**A crystal with a chosen mean nearest-neighbour distance among crystals that contain nitrogen**

Which of 9 crystals that contain nitrogen has a mean nearest-neighbour distance of 1.824 Å, within 0.030 Å? Each candidate is calculated in turn. The calculations use PBEsol in GPAW. The table below gives the known mean atomic mass of each candidate.

<table>
<tr><th>candidate</th><th>structure</th><th>mean atomic mass (u)</th></tr>
<tr><td>RuMo2N3</td><td>P-6m2</td><td>55.8</td></tr>
<tr><td>TaWN</td><td>R3m</td><td>126.3</td></tr>
<tr><td>ZrMoN2</td><td>P4/mmm</td><td>53.8</td></tr>
<tr><td>B2PN</td><td>R3m</td><td>16.7</td></tr>
<tr><td>Sc3BN4</td><td>Pm</td><td>25.2</td></tr>
<tr><td>Sn2CN4</td><td>Aea2</td><td>43.6</td></tr>
<tr><td>VN</td><td>NiAs type</td><td>32.5</td></tr>
<tr><td>Ca6SbAsN2</td><td>Fm-3m</td><td>46.5</td></tr>
<tr><td>In6As3P2N</td><td>P3m1</td><td>82.5</td></tr>
</table>

Earlier results for crystals that contain nitrogen show a trend. Those with a higher mean atomic mass mostly have a larger mean nearest-neighbour distance. This guides the choice. The rule applies only to crystals that contain nitrogen.

First candidate: ZrMoN2. The calculation gives 2.205 Å. Too high. The next pick is B2PN, whose mean atomic mass is lower, at 16.7 u. The result is 1.684 Å. The last two results define a straight line. It reaches the target at a mean atomic mass of roughly 26.7 u. Sc3BN4, at 25.2 u, is the nearest remaining crystal. It yields 1.832 Å. This crystal is the one sought. The search ends.